# Selection of a crystal from crystals of space group C2 that contain selenium for a set formation energy

The aim was to find which of 10 crystals of space group C2 that contain selenium had a formation energy of -0.294 eV/atom, within 0.060 eV/atom. The formation energy was calculated with WC in SIESTA 5.4.2 for one candidate at a time.

The following table records the mean nearest-neighbour distance of the candidates, taken from calculations made earlier.

```
candidate    mean nearest-neighbour distance (Å)
Ta3NbGe2Se2                               2.6115
TaNb3Ge2Se2                               2.6199
Ge3Se2O4                                  1.9178
MgGa2Te2Se2                               2.5364
Ti3Se2O4                                  1.9315
Si3Se2O4                                  1.7776
BiSbSe3                                   2.7660
In2Cu2Se3S                                2.3901
Ge3SnSe8                                  2.4267
GeSn3Se8                                  2.5120
```

Among crystals of space group C2 that contain selenium, a larger mean nearest-neighbour distance had been found mostly to go with a higher formation energy in earlier results. The search made use of this trend.

1. The first candidate was Si3Se2O4, whose formation energy came out as -1.795 eV/atom.
2. To raise the result, a candidate with a larger mean nearest-neighbour distance was selected, namely GeSn3Se8 (2.5120 Å). It gave -0.258 eV/atom.

This result identified the crystal that had been sought, after two runs.